Among 11 crystals that contain lithium, a crystal is sought whose minimum direct gap equals 3.54 eV to within 0.10 eV. Candidates are calculated one after the other with LDA in GPAW 26.7.0. All values refer to crystal structures that had been relaxed with PBEsol in an earlier step. For all candidates, the mean atomic mass is available beforehand. The values are as follows.

| candidate | mean atomic mass (u) |
|---|---|
| CaLi2GeO4 (I-42m) | 23.8 |
| LiNO3 (R-3c) | 13.8 |
| LiPbBr3 (cubic perovskite) | 90.8 |
| Li2CO3 (C2/m) | 12.3 |
| Li2TaNbO6 (Pmm2) | 38.4 |
| RbLiTa2O6 (P4/mmm) | 55.0 |
| LiLaTi2O6 (I-42m) | 33.8 |
| LiInO2 (R-3m) | 38.4 |
| Li2PbO3 (Cmc2_1) | 44.8 |
| NaLiC2 (Imm2) | 13.5 |
| NaLiTa2O6 (Fm-3m) | 48.8 |

Among crystals that contain lithium, a higher mean atomic mass has mostly gone with a smaller minimum direct gap in earlier results, and the search makes use of this.

For LiInO2, the first candidate, the calculated minimum direct gap is 2.48 eV.

With the value too low, LiNO3 is chosen next for its lower mean atomic mass of 13.8 u. Its result is 3.33 eV.

The result lies below the target. Moving to a lower mean atomic mass, the next candidate is Li2CO3, at 12.3 u, and it gives 4.56 eV.

Since the value is too high, a candidate with a higher mean atomic mass follows, namely NaLiC2 with 13.5 u. The calculation gives 3.50 eV.

This identifies the crystal sought, after four runs.